Goal: find which of 14 crystals that contain sulfur has a volume per atom of 22.67 Å³, within 0.50 Å³. We calculate the volume per atom one candidate at a time with PBE+D3(BJ) in CP2K.

For guidance we list the known mean atomic mass of each candidate:

```
candidate	structure	mean atomic mass (u)
BaS	rock salt	85
Cd6TeSe2S3	Cm	88
K2S	antifluorite	37
LiInS2	Pna2_1	46
BiSbS3	Cm	85
HgSO4	F-43m	49
Cd3Se2S	Cm	88
CdHgS2	R3m	94
BiSbS3	R3m	85
LiAgS	half-Heusler	49
SnSeS	P3m1	77
GeS2	P4_2/nmc	46
Na2S	antifluorite	26
Cs6Cu2SO	P-3m1	97
```

Within crystals that contain sulfur, earlier results show that a higher mean atomic mass mostly means a larger volume per atom. The search relies on this rule for these crystals only.

Starting candidate BiSbS3 (Cm). Result: 24.18 Å³. Too high. We pick SnSeS with a lower mean atomic mass of 77 u and obtain 24.06 Å³. Since the value is too high, we try HgSO4, which has a lower mean atomic mass (49 u). Result: 25.93 Å³. Against expectation, HgSO4 takes us further from the target. Clearly the mean atomic mass is not the only factor. We carry on. Since the value is too high, we try K2S, which has a lower mean atomic mass (37 u). Result: 33.33 Å³. The value for K2S drifts away from the target. The mean atomic mass guides the search only in part, and we proceed. We need a lower value and turn to Na2S, with a lower mean atomic mass of 26 u. It returns 22.63 Å³. This crystal fits 22.67 Å³, so the search closes after five runs.